A value of the biaxial strain in the (001) plane is sought for which HfTiTa2Si8 (Pm) has a mean nearest-neighbour distance of 2.47 Å, within 0.01 Å. The mean nearest-neighbour distance is calculated with r2SCAN using VASP 6.6.1. The available settings are restricted to -3.6, -2.4, -1.2 and 0 %.

A first calculation is made at 0 %, with the result 2.52 Å.

The current value being too high, the next setting is taken on the side indicated by the fact that stretching a crystal usually moves its atoms apart. At -1.2 %, 2.49 Å is found.

On a straight line through the last two results the target lies near -2.0 %. This is approximated by -2.4 %, which gives 2.47 Å.

With this result inside the tolerance, the search is complete after three runs.